Using MACE-MPA-0 in MACE, we calculate the change in volume per atom of 13 selenium-doped crystals one at a time until one comes to 2.309 %, within 0.300 %. Earlier calculations give the following values of distance to the site's neighbours for the candidates.

```
candidate	crystal structure	defect	mean distance to neighbours (Å)
Zr2CS	P6_3/mmc	Se-doped, cell of 32 atoms	2.737
Ac2BrClO2	P4mm	Se-doped, cell of 24 atoms	3.721
Ni2SiO4	spinel	Se-doped, cell of 28 atoms	2.171
In6As5P	P3m1	Se-doped, cell of 48 atoms	2.783
Hf4C3N	Pm-3m	Se-doped, cell of 32 atoms	2.496
TiO2	Pnma	Se-doped, cell of 24 atoms	2.465
ZnCdHgS3	Cm	Se-doped, cell of 36 atoms	2.649
Sc2O3	C2/m	Se-doped, cell of 45 atoms	2.528
K5AuAs2	P6_3/mmc	Se-doped, cell of 32 atoms	2.566
Ba2SnO4	I4/mmm	Se-doped, cell of 35 atoms	2.543
CdGeP2	I-42d	Se-doped, cell of 32 atoms	2.453
RbSn2AsBr2	P-6m2	Se-doped, cell of 24 atoms	3.271
CuSi2P3	P3m1	Se-doped, cell of 24 atoms	2.538
```

The choice is guided by what earlier results show for selenium-doped crystals, namely that a larger distance to the site's neighbours mostly comes with a smaller change in volume per atom. Our first choice is Se-doped Sc2O3. Its change in volume per atom is 3.131 %. That is too high, so next we take a crystal with a larger distance to the site's neighbours: Se-doped ZnCdHgS3, whose distance to the site's neighbours is 2.649 Å. It gives 0.727 %. From a straight line through the last two results, the target should lie at a distance to the site's neighbours of about 2.569 Å. Among the remaining crystals, Se-doped K5AuAs2 is closest with 2.566 Å. Its result is −0.235 %. The result for Se-doped K5AuAs2 runs against the guide and away from the target, which shows that the distance to the site's neighbours alone does not settle the matter. The search continues. To bring the value up, we pick Se-doped CuSi2P3, whose distance to the site's neighbours of 2.538 Å is smaller. This yields 2.411 %. The search is therefore over: this crystal meets the requirement.